### Tuning the lattice parameter a of ZrHfO4 (P-4m2) by pressure

We determine the pressure for which the lattice parameter a of ZrHfO4 (P-4m2) equals 3.5403 Å within 0.0030 Å, and we do so by running PBEsol calculations in Quantum ESPRESSO. The calculations are possible at 0, 3, 6, 9 and 12 GPa and at no other setting.

We start at 0 GPa and obtain 3.5666 Å.

So far the result is too high. We know that pressure usually shortens the lattice parameters. This points to 6 GPa, which yields 3.5398 Å. Since the value is within the tolerance, the search ends.